A screen of sheets that contain sulfur by electron affinity

Among 12 sheets that contain sulfur, one was sought with an electron affinity of 3.956 eV, within 0.100 eV. The r2SCAN calculations, run in GPAW, took one candidate at a time.

The band gap of the candidates had been calculated before, and the values appear in the table below.

```
candidate   band gap (eV)
ZrHf3Se5S3            1.0
Ge2Bi2S5              0.9
HfPtS4                1.2
Pb2SeS                1.8
Pt2SnTe4S2            1.3
Ga8Se5S3              2.6
Zr2HfTiS8             1.1
ZrTiSn2S8             0.5
ZrSn2Se5S             0.7
W2Te3S                1.2
TaReSe2S2             1.2
Hf3SnSe2S6            0.5
```

This rule held for sheets that contain sulfur in earlier results: those with a larger band gap mostly had a smaller electron affinity. It shaped the order of the search. The first candidate was HfPtS4, with an electron affinity of 5.287 eV. That was too high, so the next candidate had a larger band gap: Pb2SeS, with 1.8 eV. It gave 2.793 eV. A linear estimate from the last two results pointed to a band gap of roughly 1.5 eV. The closest candidate left was Pt2SnTe4S2 (1.3 eV), which gave 4.270 eV. Here the trail went cold. The wanted crystal, going by the results and the rule that had shaped the search, needed a band gap between 1.3 eV and 1.8 eV. Every candidate still waiting to be tried fell outside those bounds. Of all the crystals computed, Pt2SnTe4S2's value of 4.270 eV had been the closest.